For ZrHf3S8 (C2/m), the biaxial strain in the (100) plane is varied until the effective hole mass reaches 0.682 mₑ within 0.006 mₑ. All runs use PBE+D3(BJ) in VASP 6.6.1. Runs are available only at the following settings: -1.5, 0, +1.5 and +3 %.

The first run, at 0 %, gives 0.648 mₑ. With one result too low and no direction known, the next run goes to −1.5 %. It gives 0.615 mₑ. From the last two runs, a linear estimate places the target at about +1.5 %. At +1.5 %, the nearest setting available, the result is 0.667 mₑ. The last two runs define a straight line that meets the target at about +2.4 %. The nearest possible setting, +3 %, yields 0.696 mₑ. Between +1.5 % and +3 % the result passes the target of 0.682 mₑ, but both values stay outside the tolerance and no further setting is available. The best result is 0.696 mₑ, at +3 %. A straight line through the two results reaches the target at about +2.3 %.

All runs from the steps above are collected in the following table in chronological order.

| strain (%) | hole mass (mₑ) |
|---|---|
| 0 | 0.648 |
| −1.5 | 0.615 |
| 1.5 | 0.667 |
| 3 | 0.696 |